The task is to locate the biaxial strain in the (10-10) plane at which Al2SbAs (P3m1) reaches a mean nearest-neighbour distance of 2.5040 Å, with a tolerance of 0.0020 Å. Calculations were done with PBEsol in VASP 6.6.1. Runs are available only at -3.6, -2.4, -1.2 and 0 %.

Starting at 0 % yields 2.5204 Å. Current result: too high. It is known that stretching a crystal usually moves its atoms apart. That points to −1.2 %, which gives 2.5042 Å. This lies within tolerance of the target of 2.5040 Å, and the search ends after two runs.